Reaching a wanted band gap in MgTe (wurtzite): a scan of the biaxial strain in the (10-10) plane

Calculations with G0W0@PBE in ABINIT are used to find the biaxial strain in the (10-10) plane at which MgTe (wurtzite) has a band gap of 3.35 eV, to within 0.03 eV. All structures used here had first been relaxed with PBEsol. The choice is limited to 0, +1.5, +3 and +4.5 %, because runs were possible only at these settings.

The first run, at 0 %, gives 3.67 eV. With the first run at the limit of the range and its value too high, only the settings on the far side were left to try. +1.5 % came next and gave 3.55 eV.

A linear estimate based on the last two runs points to about +4.0 %. We therefore run at +4.5 %, the closest available setting, and obtain 3.14 eV. A straight line through the last two runs reaches the target at about +3.0 %. The nearest available setting is +3 %, which gives 3.35 eV. The difference from the target is within the tolerance, and the search was complete after four runs.